We are looking among 12 crystals that contain nitrogen for one with a maximum zone-centre phonon frequency without LO shift of 524 cm⁻¹, to within 30 cm⁻¹. Each candidate is calculated separately with PET-MAD-S 1.6 in UPET 0.3.1. The following table collects the mean nearest-neighbour distance of the candidates from earlier calculations.

| candidate | mean nearest-neighbour distance (Å) |
|---|---|
| TaWMoN3 (R3) | 2.1890 |
| AlN (rock salt) | 2.0194 |
| Ti3CN2 (C2/m) | 2.1140 |
| RbN3 (I4/mcm) | 1.7328 |
| ScAl2InN4 (I-4) | 1.9612 |
| HfTaN2 (P4/nmm) | 2.2007 |
| ZrHf3N4 (I4/mmm) | 2.2618 |
| YSc2InN4 (P4mm) | 2.2309 |
| Hf3NbC2N2 (Cm) | 2.2483 |
| Y2GaIn3N6 (Cm) | 2.1086 |
| AlAsPN (Pmm2) | 2.0866 |
| BN (wurtzite) | 1.5607 |

For crystals that contain nitrogen, earlier results show a maximum zone-centre phonon frequency without LO shift that is mostly lower where the mean nearest-neighbour distance is larger. We let this guide which candidate to try. For Hf3NbC2N2, the first candidate, the maximum zone-centre phonon frequency without LO shift is 645 cm⁻¹. The result is above the target. We move to a larger mean nearest-neighbour distance and pick ZrHf3N4 (2.2618 Å), which gives 514 cm⁻¹. The result lies within the tolerance, so this crystal is the one we wanted.